The aim is to find, among 12 crystals that contain barium, one with a volume per atom of 18.570 Å³, within 0.700 Å³. Candidates are calculated one by one with r2SCAN in VASP. Known mean atomic mass of the candidates:

```
candidate       structure  mean atomic mass (u)
BaSr2Nb3O9         P4/mmm                  49.0
BaMg2O3              Immm                  39.0
Ba2SrTi3O9             Pm                  43.3
Ba2Ti3PbO9          P-3m1                  51.3
BaSrSnO4           Cmc2_1                  58.2
Ba2Ag2BiSb          P-6m2                 136.9
BaSrHfSnO6           P4/n                  61.8
Ba2NF               P-3m1                  76.9
BaCa3Nb2Al2O12       I4mm                  34.5
BaSbH                 R3m                  86.7
BaSnO2               P4mm                  72.0
Ba3Nb2SnO9         P4/mmm                  57.4
```

Earlier results for crystals that contain barium show that those with a higher mean atomic mass mostly have a larger volume per atom. This guides the choice of candidate.

BaSrHfSnO6 comes first. Its volume per atom is 13.903 Å³. That is too low, so the next candidate has a higher mean atomic mass: Ba2NF, at 76.9 u. It gives 22.172 Å³. The last two results, joined by a straight line, reach the target at a mean atomic mass of about 70.3 u. Of those left, BaSnO2 (72.0 u) is closest. It gives 18.606 Å³. A match. Search finished after three runs.